This search aimed to find, among 8 crystals of three elements, one whose heat capacity at 300 K came within 0.30 J/(K·mol of atoms) of 16.46 J/(K·mol of atoms). Each candidate was calculated in turn with PET-OMAD-S using UPET. The search made use of the mean atomic mass, known for every candidate, as listed in the following table.

| candidate | structure | mean atomic mass (u) |
|---|---|---|
| SrCaO2 | P4/mmm | 39.92 |
| SrHgO2 | R-3m | 80.05 |
| Ta2VB6 | R-3m | 53.08 |
| LuPO4 | I4_1/amd | 44.99 |
| TiSiC2 | P3m1 | 24.99 |
| InTlTe2 | I4/mcm | 143.60 |
| PdAsSe | P2_13 | 86.77 |
| Sc3InN4 | I4/mmm | 38.21 |

Previous results for crystals of three elements indicated that the mean atomic mass and the heat capacity at 300 K mostly rose together, with a higher mean atomic mass usually meaning a higher heat capacity at 300 K. This informed the selection.

The search began with SrHgO2, which gave 21.62 J/(K·mol of atoms). The result was too high. A candidate with a lower mean atomic mass was therefore chosen, TiSiC2 at 24.99 u, and it gave 16.30 J/(K·mol of atoms). This was the crystal that had been sought, and the search ended there.